Which of 11 chlorine-doped crystals has a maximum gap near the Fermi level of 1.467 eV, within 0.080 eV? To find out, we calculate the maximum gap near the Fermi level with r2SCAN in VASP 6.6.1, one candidate at a time. The table below lists the change in volume per atom for each candidate, taken from earlier calculations.

| candidate | crystal structure | defect | change in volume (%) |
|---|---|---|---|
| CoSbS | P2_13 | Cl-doped, cell of 24 atoms | 1.3 |
| Al2O3 | R-3c | Cl-doped, cell of 40 atoms | 5.7 |
| ZnIn4CdO8 | F-43m | Cl-doped, cell of 28 atoms | 4.3 |
| Na2PHO4 | P2_1 | Cl-doped, cell of 32 atoms | 7.7 |
| CdSe | zinc blende | Cl-doped, cell of 32 atoms | 1.3 |
| BN | zinc blende | Cl-doped, cell of 32 atoms | 6.2 |
| In2CdSe4 | P-42m | Cl-doped, cell of 28 atoms | 1.6 |
| In2Ge2O7 | C2/m | Cl-doped, cell of 33 atoms | 2.9 |
| Zn3CdTeS3 | P3m1 | Cl-doped, cell of 32 atoms | 0.3 |
| ZnCdSeS | Pmm2 | Cl-doped, cell of 32 atoms | 2.3 |
| In2O3 | Pbcn | Cl-doped, cell of 40 atoms | 3.7 |

To choose among the candidates, we relied on a trend seen in earlier results for chlorine-doped crystals: a larger change in volume per atom mostly goes with a larger maximum gap near the Fermi level.

Our first choice is Cl-doped BN, with a calculated maximum gap near the Fermi level of 3.003 eV. That lies above the target, so we move to Cl-doped ZnIn4CdO8, which has a smaller change in volume per atom of 4.3 %. The calculation gives 1.430 eV. This is the crystal we were looking for, so the search ends here after two runs.